Crystals of three elements with a chosen shear modulus

Using MACE with MACE-MPA-0+D3(BJ), the shear modulus is calculated for one of 12 crystals of three elements after another, until one comes within 4.0 GPa of 44.4 GPa. For each candidate, the mean nearest-neighbour distance is known from earlier calculations:

| candidate | structure | mean nearest-neighbour distance (Å) |
|---|---|---|
| Rb3AuO2 | R-3c | 2.46 |
| Ga2GeS | I-42d | 2.41 |
| Rb2MnF6 | Fm-3m | 2.12 |
| Ga2BP3 | Imm2 | 2.11 |
| Mg3H4O5 | P-3m1 | 1.35 |
| AlGaS3 | R32 | 2.38 |
| Al3GaSe6 | R3 | 2.50 |
| CaSn3Se4 | Pm-3m | 2.98 |
| B4PN3 | P-43m | 1.67 |
| AlIn3Bi4 | P3m1 | 2.85 |
| NaPO3 | R-3c | 1.83 |
| BiSb3Se6 | Cm | 2.83 |

Among crystals of three elements, a larger mean nearest-neighbour distance has mostly gone with a lower shear modulus in earlier results. That is a useful guide for picking the next candidate.

The first candidate is AlGaS3, and its shear modulus comes out as 36.6 GPa.

The value falls short, so the search turns to Rb2MnF6, whose mean nearest-neighbour distance is smaller at 2.12 Å. Its result is 11.0 GPa.

The result for Rb2MnF6 moved away from the target, against the rule of thumb, so the mean nearest-neighbour distance is not all that counts. The search goes on. To bring the value up, a crystal with a smaller mean nearest-neighbour distance is needed. NaPO3, with a mean nearest-neighbour distance of 1.83 Å, gives 108.9 GPa.

Drawing a straight line through the two latest results, the target should lie near a mean nearest-neighbour distance of 2.02 Å. The closest remaining candidate is Ga2BP3 (2.11 Å), which yields 44.6 GPa.

So this is the crystal in question, and the search stops after four runs.